A series of PBE calculations in VASP was undertaken to establish the pressure at which the maximum zone-centre phonon frequency without LO shift of InCuO2 (R-3m) lies within 2.00 cm⁻¹ of 625.70 cm⁻¹. Runs are possible at 0, 1.5, 3 and 6 GPa and at no other settings.

The initial run was made at 3 GPa and produced 646.30 cm⁻¹.

As the value is too high and the direction of the dependence is not yet known, a second run followed at 1.5 GPa, with the result 636.18 cm⁻¹.

A linear estimate from the last two results places the target at about −0.1 GPa. The run was made at 0 GPa, the closest setting available, and yielded 625.76 cm⁻¹.

The search is therefore complete, having required three runs in total.